Selecting from crystals of space group I-4m2 by formation energy

From a set of 11 crystals of space group I-4m2, a crystal with a formation energy of −2.387 eV/atom, within 0.100 eV/atom, is to be found. For this, HSE06 calculations in VASP 6.6.1 are carried out on one candidate after another.

Values of the mean nearest-neighbour distance from earlier calculations are available for all candidates and are collected below.

| candidate | mean nearest-neighbour distance (Å) |
|---|---|
| Mg3Hg2Se5 | 2.6057 |
| Zr2SiGeO8 | 1.7551 |
| In2AgAsSe2 | 2.6338 |
| ZrSiGeSnO8 | 1.7547 |
| In3As2P | 2.6040 |
| Al2AgAsSe2 | 2.4681 |
| GaInAsP | 2.4698 |
| Hf2SiGeO8 | 1.7502 |
| Mg4CdSe3S2 | 2.5172 |
| In2CuAsSe2 | 2.5377 |
| TiSnO4 | 1.9794 |

In earlier results for crystals of space group I-4m2, the formation energies and mean nearest-neighbour distances mostly rise together: a larger mean nearest-neighbour distance goes with a higher formation energy. The search draws on this.

For Hf2SiGeO8, the first candidate, the result is −3.066 eV/atom. Since the value falls short of the target, the next candidate should have a larger mean nearest-neighbour distance. The calculation for TiSnO4, whose mean nearest-neighbour distance is 1.9794 Å, gives −2.423 eV/atom. The target is met by TiSnO4, with −2.423 eV/atom, after two runs.